Among 12 crystals of space group P-3m1, a crystal with a Young's modulus of 313.3 GPa ± 10.0 GPa is sought. Candidates are calculated one by one with PET-OMat-S in UPET 0.3.1.

The candidates and their volume per atom, taken from earlier calculations:

| candidate | volume per atom (Å³) |
|---|---|
| Mn4Sn2CN | 12.565 |
| Ni2SeS | 14.406 |
| Zr2VN3 | 11.071 |
| CrGeTe2 | 25.840 |
| Zr4Nb2C3N3 | 12.111 |
| GaPt9Sn2 | 16.264 |
| Hf3Al2W3C4 | 13.673 |
| Al3Co2 | 13.664 |
| Y2AlN3 | 12.613 |
| NbMnAs2 | 16.974 |
| Ti3MoGe2 | 15.513 |
| Al6CoNiRu | 15.741 |

Among crystals of space group P-3m1, a larger volume per atom mostly goes with a lower Young's modulus, according to earlier results. The choice of the next candidate follows this trend.

Ti3MoGe2 is taken first. Result: 143.3 GPa. Below target, so the next choice is Zr2VN3, with a smaller volume per atom of 11.071 Å³. It yields 319.2 GPa. This crystal satisfies the tolerance for the target value 313.3 GPa, which ends the search after two runs.